This brief seeks the strain along [100] under uniaxial stress that brings the mean nearest-neighbour distance of Al2GaN3 (I4/mmm) to 2.0284 Å within 0.0009 Å, using PET-OMat-S in UPET 0.3.1. No settings other than 0, +1, +2 and +3 % are available for calculation.

The search starts at 0 %, which gives 2.0378 Å.
An extreme setting was tried first and gave too high a value. The remaining options all lie on one side, so +2 % comes next: 2.0281 Å.
That is close enough to 2.0284 Å, and the search finishes here.
An exact value of 2.0284 Å would lie at roughly +1.94 %, interpolated between runs.